# Screening crystals of two elements by transverse speed of sound

We calculate the transverse speed of sound of 11 crystals of two elements one after another, with LDA in GPAW, until one lands within 0.10 km/s of 5.45 km/s.

The following list shows the mean atomic mass, known for all candidates.

```
candidate     structure  mean atomic mass (u)
LaB6              Pm-3m                 29.11
Li2Se      antifluorite                 30.95
FeRh          CsCl type                 79.38
TaMo          CsCl type                138.45
RuGe          CsCl type                 86.85
TaB2             P6/mmm                 67.52
Al3Rh        Cu3Au type                 45.96
ZnSe        zinc blende                 72.18
Ag3Au        Cu3Au type                130.15
CdS         zinc blende                 72.23
Cd3Ni        Cu3Au type                 98.98
```

The choice follows a trend seen in earlier results for crystals of two elements. Those with a higher mean atomic mass mostly have a lower transverse speed of sound. The first candidate is RuGe, with a transverse speed of sound of 2.78 km/s. That is too low, so the next candidate has a lower mean atomic mass: LaB6, at 29.11 u. It gives 5.41 km/s. The result for LaB6 comes out at 5.41 km/s, close enough to 5.45 km/s, and ends the search.